**Which of the crystals that contain iron has the wanted elastic constant C11?**

The search covers 11 crystals that contain iron, looking for an elastic constant C11 of 147 GPa within 6 GPa. I calculated the elastic constant C11 for one candidate at a time, with PBE in GPAW 26.7.0.

The table below lists the formation energy for each candidate, as known from earlier calculations.

| candidate | formation energy (eV/atom) |
|---|---|
| AlFeCo2 (P4/mmm) | -0.318 |
| FePd (CsCl type) | 0.061 |
| GaFe3 (Cu3Au type) | -0.128 |
| FeCu3 (Cu3Au type) | 0.219 |
| TaFe3 (Fm-3m) | -0.113 |
| Fe3Sn (Fm-3m) | 0.076 |
| Fe3Sb (Cu3Au type) | 0.125 |
| GaFe3 (Fm-3m) | -0.087 |
| FePt (CsCl type) | -0.053 |
| Fe3Pt (Cu3Au type) | -0.065 |
| AlFe2Mo (Heusler) | -0.176 |

The choice is guided by earlier results for crystals that contain iron: in those, a higher formation energy mostly came with a lower elastic constant C11.

The search begins with GaFe3 (Cu3Au type). Its elastic constant C11 is 197 GPa. This is more than the target, which points toward a higher formation energy. FePt, with -0.053 eV/atom, gives 114 GPa. Drawing a straight line through the last two points, the target should lie near a formation energy of -0.083 eV/atom. The closest remaining candidate is GaFe3 (Fm-3m) at -0.087 eV/atom, which gives 148 GPa. This crystal is the answer, since its result is within the tolerance of the target.